# Si3GeO8 (Immm): choosing the biaxial strain in the (001) plane to reach a given mean nearest-neighbour distance

The question here is at which biaxial strain in the (001) plane the mean nearest-neighbour distance of Si3GeO8 (Immm) reaches 1.833 Å, within 0.001 Å. I answered it with rigid-ion Morse calculations in LAMMPS. Only a fixed set of settings could be run, namely 0, +0.75, +1.5 and +2.25 %.

The first run, at 0 %, gave 1.824 Å.

It is known that stretching a crystal usually moves its atoms apart. Because the current value was too low, this pointed to +0.75 % as the next setting, and the run there gave 1.833 Å.

With this value inside the tolerance, I ended the search, having made two runs.